Goal: a mean nearest-neighbour distance of 2.8763 Å for ZrHfSn2Te8 (single layer), within 0.0009 Å, by tuning the biaxial strain in its plane. Calculations: PBEsol in GPAW 26.7.0. For this, I am restricted to runs at -1.5, -0.75, 0, +0.75 and +1.5 %.

At -1.5 % the result is 2.8633 Å. So far the result is too low. I know that stretching a crystal usually moves its atoms apart, so the next setting to try was -0.75 %. It gave 2.8670 Å. Still short of the target after a step the right way. I tried 0 %, further on: 2.8715 Å. By a straight line through the last two results, the target lies at about +0.80 %. I ran the nearest setting, +0.75 %, and got 2.8762 Å. Close enough to 2.8763 Å. Search done.